The aim is to find the biaxial strain in the (001) plane at which GaInN2 (P-4m2) has a volume per atom of 13.566 Å³, to within 0.020 Å³. Each trial setting is calculated with PBE using VASP. Runs are available at -3, -2, -1 and 0 % and at no other settings.

The first run, at 0 %, gives 13.812 Å³. The value obtained so far is too high. Since stretching a crystal usually gives it more volume, the next run uses -2 %, which gives 13.556 Å³. That is within the tolerance, and the search stops here, after two runs in total.